At which strain along [0001] under uniaxial stress does the mean nearest-neighbour distance of Zr6CN3 (R3) come to 2.279 Å, within 0.001 Å? Calculations with PBE, performed in VASP 6.6.1, are used to answer this. Calculations are available only at the following settings: 0, +0.75, +1.5 and +2.25 %.

At 0 %, the initial run gives 2.275 Å.

At this stage the result is too low. It is known that stretching a crystal usually moves its atoms apart. The search therefore moves to +0.75 %, where the value is 2.279 Å.

The result agrees with the target of 2.279 Å within the tolerance, so no further runs are needed.